Calculations with PBEsol in Quantum ESPRESSO, carried out for one candidate at a time, are used to find which of 10 point defects in crystals that contain carbon has a change in volume per atom of 3.261 % within 0.200 %.

From earlier calculations, the candidates have the following values of distance to the site's neighbours.

```
candidate  crystal structure                                          defect  mean distance to neighbours (Å)
SnGeSiC                 P3m1                      Sb-doped, cell of 36 atoms                            2.267
ZrSiC2                  P3m1                                         12.5% N                            2.041
Nb6C5                   C2/m                                           20% O                            2.283
NbC                rock salt                                        6.25% Si                            2.409
VWCN                     R3m                                           25% O                            2.275
SrFeCO2               P4/mmm                                         16.7% N                            1.786
TaWCN                   Pmm2  12.5% O, −2% biaxial strain in the (001) plane                            2.203
Si3C                   P-4m2                      Al-doped, cell of 32 atoms                            2.040
TaNbC2                  P3m1                      Ti-doped, cell of 48 atoms                            2.198
Ti4CN3                  R-3m                      Cl-doped, cell of 32 atoms                            2.346
```

Earlier results for point defects in crystals that contain carbon show that those with a larger distance to the site's neighbours mostly have a larger change in volume per atom. This trend guides the choice of candidates.

Calculated first, ZrSiC2 with 12.5% N has a change in volume per atom of −1.117 %. Since the result is too low, NbC with 6.25% Si is chosen next for its larger distance to the site's neighbours (2.409 Å). Its calculation yields 3.141 %. The result matches the target of 3.261 % within the tolerance, so this is the crystal that was looked for.